The target is a density of 7.37 g/cm³ for LiTaO3 (R3c), with a tolerance of 0.02 g/cm³. The setting varied is biaxial strain in the (10-10) plane, and each point is calculated with r2SCAN in the unnamed code. Runs are restricted to -1.6, -0.8, 0, +0.8 and +1.6 %, with no intermediate settings possible.

A first calculation at 0 % returns 7.45 g/cm³. The search moves to +0.8 %, because the value is too high and stretching a crystal usually lowers its density. The result there is 7.37 g/cm³. The tolerance is met, and the search concludes.